### How the biaxial strain in the (100) plane can bring LaYV2O8 (I-4) to a wanted mean nearest-neighbour distance

The aim of this part is to find the biaxial strain in the (100) plane at which the mean nearest-neighbour distance of LaYV2O8 (I-4) reaches 1.837 Å, to within 0.001 Å, using r2SCAN calculations in the unnamed plane-wave code. Only the settings -3, -2, -1 and 0 % were available for the runs.

The search begins at 0 %, where the result is 1.839 Å. It is known that stretching a crystal usually moves its atoms apart. As the current value was too high, this pointed towards -1 %, and that run returned 1.837 Å. This is close enough to the target of 1.837 Å, so the search ended after two runs.